We want the number of layers at which WS2 (R3m) has a minimum direct gap of 1.69 eV, within 0.01 eV. To find it, runs are made with PBE in GPAW 26.7.0. Before these calculations, the structures were relaxed with PBE+D3(BJ). A run may be requested at 1, 2, 3 and 4 layers, but not at any other setting.

Starting at 1 layer, we obtain 1.92 eV.

With the first setting already at the limit of the range and its result too high, every remaining candidate lies on one side. Next in line is 3 layers, with a result of 1.76 eV.

The direction was right, but the step fell short, so we continue to 4 layers. The result is 1.69 eV.

This is within the tolerance of the target, and the search is complete.